I looked for the biaxial strain in the (001) plane that gives Zr3VN4 (Pm-3m) a volume per atom of 11.739 Å³, allowing 0.010 Å³ either way. The calculations use PBE in Quantum ESPRESSO. The available runs cover -0.5, 0, +0.5 and +1 % and nothing in between.

The run at +0.5 % comes out at 11.643 Å³.

At this point the value was too low, and it is known that stretching a crystal usually gives it more volume. Following that, I tried +1 %, which gave 11.737 Å³. That is close enough, so no further runs were needed.